Search over biaxial strain in the (111) plane for a set strain normal to the plane of Sn (diamond)

Search for the biaxial strain in the (111) plane that brings the strain normal to the plane of Sn (diamond) to -0.349 %, within 0.070 %, using LDA calculations in VASP. Possible settings for the runs: -1, -0.5, +0.5 and +1 % only.

Run 1, at +1 %, gives -0.706 %.
As the value is too low and a crystal that is stretched in a plane usually gets thinner across it, the search moves to +0.5 %. This gives -0.372 %.
-0.372 % at +0.5 % meets the target of -0.349 %. Done in two runs.